We searched for the strain along the line at right angles to a shortest lattice vector under uniaxial stress at which Pb2SeS (single layer) had a minimum direct gap of 1.82 eV, allowing a deviation of 0.01 eV. All runs used HSE06@PBE in GPAW 26.7.0. As a first step, done beforehand, the crystal structures had been relaxed with PBE. We could only run calculations at -2, -1, 0, +1 and +2 %, so we limited the search to these settings.

At 0 %, the first calculation gave 1.87 eV. The result was too high. With only one point we could not know which way to go, so a second run at −1 % followed. It gave 1.82 eV. Since this was close enough to the target of 1.82 eV, no further runs were needed.